The question addressed here is which biaxial strain in the (0001) plane yields an in-plane stress of −5.4 GPa for AlAgS2 (P3m1), within 0.5 GPa. It is answered by r2SCAN calculations in the unnamed code. Runs are possible at -3, -1.5, +1.5 and +3 % only, and no other settings were considered.

A first run at +1.5 % gives 2.3 GPa. It is known that more stretching needs more tensile stress. With the value so far too high, −3 % was therefore calculated next, giving −5.6 GPa. This is within the tolerance of the target, −5.4 GPa, and the search was ended after two runs. The setting that would give exactly −5.4 GPa is estimated by interpolation to be about −2.89 %.